### Searching crystals that contain antimony for a wanted maximum zone-centre phonon frequency without LO shift

Which crystal should we pick? The candidates are 10 crystals that contain antimony. The goal is a maximum zone-centre phonon frequency without LO shift of 699.1 cm⁻¹, within 40.0 cm⁻¹. We compute the maximum zone-centre phonon frequency without LO shift of each candidate separately, with rev-vdW-DF2 in VASP 6.6.1. Before we start, here is the bulk modulus of each candidate, taken from earlier calculations.

```
candidate          bulk modulus (GPa)
BiSbTe3 (R3m)                      35
BiSbSe3 (R3m)                      37
Ag2PbSbI (P3m1)                    34
SbP5 (Cm)                          32
ScSbSe3 (R3m)                      37
B3SbN2 (P31m)                      39
Sb4Se3 (R-3m)                      41
B2SbN3 (P6_3/mcm)                 148
AlGaSbP (Pmm2)                     62
BiSbS3 (R3m)                       36
```

In earlier results for crystals that contain antimony, bulk modulus and maximum zone-centre phonon frequency without LO shift mostly rise together. So we pick candidates by their bulk modulus.

We start with BiSbSe3. The result is 189.3 cm⁻¹.

With the result below the target, the search moved to AlGaSbP, whose bulk modulus is higher at 62 GPa, and obtained 387.9 cm⁻¹.

Since the value is too low, a crystal with a higher bulk modulus is chosen next. This is B2SbN3, with 148 GPa, and it gives 1150.5 cm⁻¹.

So far, nothing fits. Our rule, applied to the results, narrows the bulk modulus to the range from 62 GPa to 148 GPa. We have no untried crystal in that range. The best we found was AlGaSbP, at 387.9 cm⁻¹.